We want the shear strain ε_xz at which Ti (hcp) has a shortest interatomic distance of 2.866 Å, to within 0.002 Å, and we find it with r2SCAN calculations in the unnamed code. The choice is limited to the settings that can actually be calculated, namely 0, +0.29, +0.57, +0.86, +1.14, +1.43, +1.71 and +2 %.

The search opens at 0 %, with a result of 2.874 Å. The opening run sat at one end of the range of settings, and its value was too high. With only one direction left to explore, we move to +0.86 %, which produces 2.853 Å. Drawing a straight line through the last two results puts the target near +0.33 %. We take +0.29 %, the closest setting on offer, and get 2.867 Å. This meets the target of 2.866 Å within the tolerance, so no further runs are needed. In all, the search took three runs.